We search for the pressure at which the change in volume per atom of LaAsO4 (I4_1/amd) reaches -5.7 % within 0.3 %, using PET-OMat-S+D3(BJ) calculations in UPET. The available settings are limited to 4, 8, 12 and 16 GPa.

We start at 16 GPa and obtain -10.1 %. Since the first run starts from the edge of the range and gives too low a value, the search can only move one way. The run with 12 GPa follows and gives -8.1 %. From a straight line through the two most recent runs, the target lies at roughly 7.2 GPa. At 8 GPa, the closest available setting, we find -5.8 %. This value is within the tolerance, which ends the search.